## Adjustment of biaxial strain in the (0001) plane to reach a chosen band gap for GaSe (P6_3/mmc)

For GaSe (P6_3/mmc), the biaxial strain in the (0001) plane is sought at which the band gap comes to 2.747 eV, with a tolerance of 0.010 eV. Each run uses r2SCAN0 as implemented in VASP. The crystal structures had been relaxed beforehand with PBE+D3(BJ). The available runs are restricted to the settings -2.25, -1.5, -0.75 and 0 %.

The initial run is made at -2.25 % and gives 2.904 eV. Because the initial run was made at the extreme setting and its value was too high, the search could continue in one direction only. At -0.75 % the value is 2.744 eV. The result agrees with the target of 2.747 eV within the tolerance, so no further run is needed. From interpolation between the runs, exactly 2.747 eV corresponds to a setting of about -0.778 %.